The question is which strain along [0001] under uniaxial stress brings the volume per atom of CaCo4O8 (R-3m) to 11.20 Å³, within 0.01 Å³. Calculations with PBEsol in Quantum ESPRESSO answer it. The set of possible settings is limited to -1, 0, +1 and +2 %.

First setting: +1 %. Result: 11.28 Å³.

The value so far is too high. It is known that stretching a crystal usually gives it more volume. This points to −1 %. The run there gave 11.11 Å³.

Fitting a straight line to the last two points puts the target at about +0.1 %. The run at 0 %, the nearest option, gives 11.20 Å³.

This is close enough to 11.20 Å³. The search is complete.